The aim is to find the biaxial strain in the (110) plane at which CsSnBr3 (cubic perovskite) has a strain normal to the plane of 0.651 % to within 0.090 %, using r2SCAN in VASP. The settings open to us are limited to -1, -0.5, +0.5 and +1 %.

The run at +0.5 % comes out at -0.448 %. At this stage the value is too low. Given that a crystal that is stretched in a plane usually gets thinner across it, the next setting is -1 %, at 0.919 %. The last two points, joined by a straight line, meet the target at about -0.71 %. We used -0.5 %, the nearest setting, which gives 0.458 %. The search ends without a match. The results for -1 % and -0.5 %, which are neighbours, bracket 0.651 %, yet both fall outside the tolerance. -0.5 % comes closest with 0.458 %. Linear interpolation puts the target at about -0.71 %.